Our target is a minimum optical phonon frequency of 24 cm⁻¹, within 3 cm⁻¹, among 11 crystals of space group Pmn2_1. Candidates are calculated one at a time with MACE-MPA-0 in MACE 0.3.16.

We start from the bulk modulus values of the candidates, which earlier calculations have already provided.

```
candidate	bulk modulus (GPa)
HfIr2MoSi2	239.7
InNi2As	103.5
GaNi2As	110.7
Pb2SeS	39.0
RuTeSe	136.4
HfNbO4	87.5
CoPtB2	196.6
MgCuO2	120.2
CoNiSiGe	161.0
ZrSiSnC	88.3
AlNi2As	131.6
```

Earlier results for crystals of space group Pmn2_1 show that those with a higher bulk modulus mostly have a higher minimum optical phonon frequency, and we use this to guide the choice among them.

We begin with GaNi2As, whose minimum optical phonon frequency comes out at 80 cm⁻¹. Being above the target, this calls for a candidate with a lower bulk modulus. Pb2SeS, at 39.0 GPa, gives 25 cm⁻¹. This meets the target of 24 cm⁻¹ within the tolerance, so the search ends with this crystal.